### Screening of crystals that contain aluminium by electron mean free path at 300 K

To find which of 10 crystals that contain aluminium has an electron mean free path at 300 K of 16.94 nm within 0.50 nm, calculations with PBEsol in the unnamed plane-wave code were carried out candidate by candidate. Values of the Drude plasma energy, obtained in earlier calculations, are available for all candidates and are listed below.

| candidate | Drude plasma energy (eV) |
|---|---|
| ZrAlC2 (R-3m) | 5.62 |
| Al2CuRu3 (P-3m1) | 4.69 |
| Nb3AlRu2 (P4/mmm) | 4.36 |
| Y3AlO (Pm-3m) | 4.06 |
| TiAl3 (I4/mmm) | 4.25 |
| Y3Mg2Al (P-3m1) | 3.02 |
| AlCu3 (P-6m2) | 6.64 |
| Al3Ni2Ag (P4/mmm) | 7.03 |
| TiAl3 (Cmmm) | 5.32 |
| Hf2Al3Ni (R-3m) | 3.60 |

For crystals that contain aluminium, earlier results indicate that the electron mean free path at 300 K is mostly longer where the Drude plasma energy is higher. This was taken into account when the candidates were chosen. First, Y3AlO was calculated, yielding an electron mean free path at 300 K of 6.36 nm. A crystal with a higher Drude plasma energy was needed after this low value, and TiAl3 (Cmmm), at 5.32 eV, was calculated, giving 10.19 nm. As the value fell short of the target, Al3Ni2Ag, whose Drude plasma energy is higher at 7.03 eV, was calculated next and gave 16.84 nm. At 16.84 nm, the result for Al3Ni2Ag meets the target, and the search was concluded after three runs.